Here we search for the strain along [001] under uniaxial stress that gives Ti6AuIr (Pm-3) a mean nearest-neighbour distance of 2.5432 Å, with a tolerance of 0.0006 Å, by running PBEsol calculations in VASP. Runs are available at -1.5, 0, +1.5 and +3 % and at no other settings.

Our starting point is 0 %, which gives 2.5410 Å.
A value that is too low can be corrected with some basic physics: stretching a crystal usually moves its atoms apart. So we move to +3 %. This gives 2.5429 Å.
That result is close enough to 2.5432 Å, and we can stop.